### Finding a crystal with the wanted density among crystals that contain molybdenum

We search 16 crystals that contain molybdenum for one with a density of 13.540 g/cm³, within 0.400 g/cm³, and calculate each candidate in turn with r2SCAN in the unnamed plane-wave code.

The following table gives the mean atomic mass, known in advance, for each candidate.

| candidate | structure | mean atomic mass (u) |
|---|---|---|
| Mo6As5P | P-62m | 81.77 |
| PtWMo2 | P4/mmm | 142.71 |
| RuMo2 | I4/mmm | 97.66 |
| VMoC2 | R-3m | 42.73 |
| NbAl6Mo | Cmmm | 43.84 |
| MoSi2 | P6_222 | 50.71 |
| W3Mo | P4_2/mmc | 161.87 |
| InMo3Te3 | P6_3/m | 112.21 |
| Zr2MoC | P6_3/mmc | 72.60 |
| CrRe2MoO12 | I4/mmm | 44.52 |
| WMo | Fd-3m | 139.90 |
| Al6CuRuMo | I4mm | 46.94 |
| AlRh2Mo | P4/mmm | 82.19 |
| CsLiMoO4 | F-43m | 42.83 |
| Mo2Si3C5 | Imm2 | 33.62 |
| Ta3MoC2 | P3m1 | 110.47 |

Among crystals that contain molybdenum, a higher mean atomic mass mostly goes with a higher density, according to earlier results. This guides which candidate we try.

The first candidate is AlRh2Mo, and its density comes out as 9.854 g/cm³. This is too low, so we move to a crystal with a higher mean atomic mass: Ta3MoC2, with 110.47 u. It gives 13.626 g/cm³. This crystal matches the target of 13.540 g/cm³, and the search ends.